### Which of the crystals of three elements has the wanted longitudinal speed of sound

Which of 8 crystals of three elements has a longitudinal speed of sound of 6.38 km/s, within 0.10 km/s? The longitudinal speed of sound is calculated with PET-OMat-S in UPET 0.3.1, one candidate at a time. From earlier calculations we know the mean nearest-neighbour distance of each candidate. These values are collected below.

| candidate | mean nearest-neighbour distance (Å) |
|---|---|
| Mg4OsN4 (P-43m) | 2.0887 |
| Ni6MoSn (Pmm2) | 2.5227 |
| Y2InN3 (C2/m) | 2.4089 |
| Si2Ge3Sn (P3m1) | 2.4680 |
| MgZnSe2 (Pmc2_1) | 2.5124 |
| In7As6P (R3m) | 2.6575 |
| Mn2Pd5Pt (P4/mmm) | 2.7704 |
| SrMg2Bi2 (P-3m1) | 3.0745 |

For crystals of three elements, earlier results show that mean nearest-neighbour distance and longitudinal speed of sound mostly move in opposite directions: a larger mean nearest-neighbour distance usually means a lower longitudinal speed of sound. The choice follows from this.

1. The first candidate is Ni6MoSn, with a longitudinal speed of sound of 5.47 km/s.
2. Since the value is too low, we choose Mg4OsN4, whose mean nearest-neighbour distance is smaller, at 2.0887 Å. Its result is 6.58 km/s.
3. The result is above the target. We therefore turn to a crystal with a larger mean nearest-neighbour distance, namely Y2InN3 (2.4089 Å), and obtain 6.24 km/s.

To summarize the outcome: the wanted crystal should have a mean nearest-neighbour distance between 2.0887 Å and 2.4089 Å, judging by the results and by the rule used throughout. None of the untried candidates lies there, so the search stops without a match. For reference, the closest value is 6.24 km/s, found for Y2InN3.